### Finding the pressure that gives V2MoS6 (P4_2/mnm) its desired density of states near the Fermi level

The aim here is to find the pressure at which V2MoS6 (P4_2/mnm) attains a density of states near the Fermi level of 0.645 states/eV per atom, to within 0.004 states/eV per atom. The answer comes from calculations with PBEsol, run in VASP. Calculations are available only at the following settings: 0, 5, 10 and 15 GPa.

The first run, at 0 GPa, gives 0.682 states/eV per atom. With the extreme setting of the first run giving too high a result, every remaining candidate lay on a single side of it. Of these, 10 GPa was tried next, and the calculation returned 0.615 states/eV per atom. The two latest results, joined by a straight line, suggest about 5.5 GPa. At 5 GPa, the closest available value, the calculation gives 0.643 states/eV per atom. With this result inside the tolerance, the search is complete after three runs.

The runs described above are gathered here in a single table, arranged in the order of their execution.

\begin{tabular}{lr}
\hline
pressure (GPa) & DOS within 0.4 eV of the Fermi level (states/eV per atom) \\
\hline
0 & 0.682 \\
10 & 0.615 \\
5 & 0.643 \\
\hline
\end{tabular}